Candidates: 9 crystals that contain antimony. Target: a minimum direct gap of 1.265 eV, within 0.060 eV. Method PBEsol0, code VASP 6.6.1, one candidate per run. Before these calculations, all structures were relaxed with PBEsol.

The mean atomic mass of each candidate is already known and is listed below.

| candidate | mean atomic mass (u) |
|---|---|
| K3Sb (P6_3/mmc) | 60 |
| Al2GaIn3Sb6 (P3m1) | 100 |
| Ga3Sb2As (I-4m2) | 88 |
| Al5SbAs2P2 (I-4m2) | 47 |
| Al3SbAsP (Imm2) | 51 |
| In4Sb3P (P-4m2) | 107 |
| In4Sb3As (P-4m2) | 112 |
| Ga3SbP2 (I-4m2) | 65 |
| Ge3Sb4 (P31c) | 101 |

Trend from earlier results, limited to crystals that contain antimony: higher mean atomic mass, mostly smaller minimum direct gap. Candidates are picked accordingly.

Run 1 is K3Sb. Its minimum direct gap is 1.665 eV. This is too high, so the next candidate has a higher mean atomic mass: Ga3SbP2, with 65 u. It gives 1.843 eV. Contrary to the rule of thumb, Ga3SbP2 is further from the target than the previous candidate. The mean atomic mass is not the only factor. To bring the value down, Ga3Sb2As is taken next, with a higher mean atomic mass of 88 u. It gives 1.251 eV. This crystal meets the criterion, so no further candidates are checked.